Which of 11 crystals that contain cadmium has a formation energy of -0.647 eV/atom, within 0.030 eV/atom? I calculate the formation energy with MACE-MPA-0 in MACE, one candidate at a time.

For each candidate, the volume per atom is known from earlier calculations and is given here.

\begin{tabular}{lrr}
\hline
candidate & structure & volume per atom (Å³) \\
\hline
CdSn2TeSe2 & Imm2 & 28.10 \\
ZnBeCdS3 & P3m1 & 20.09 \\
TlCdSbS & R3m & 32.47 \\
Cd2SiGeO6 & P2\_1/c & 10.12 \\
Cd2CuO3 & Immm & 12.63 \\
ZnCd3Se2S2 & Cm & 26.58 \\
Zn5CdSe4S2 & R3 & 23.52 \\
Cd5TeSe4 & I-4m2 & 31.50 \\
ZnCd2O3 & Immm & 12.44 \\
MgCdSe2 & P3m1 & 28.74 \\
YCd4SbS2O2 & P4/mmm & 21.97 \\
\hline
\end{tabular}

I choose the next candidate using a trend from earlier results: in crystals that contain cadmium, a larger volume per atom mostly comes with a higher formation energy.

1. The first candidate is TlCdSbS. Its formation energy comes out as -0.163 eV/atom.
2. That is too high, so I turn to a crystal with a smaller volume per atom: Zn5CdSe4S2, whose volume per atom is 23.52 Å³. It gives -0.712 eV/atom.
3. From the last two results, a straight line suggests a volume per atom near 24.58 Å³. I take ZnCd3Se2S2, the nearest of those left at 26.58 Å³, and obtain -0.663 eV/atom.

This crystal meets the requirement, so no further candidates need to be checked.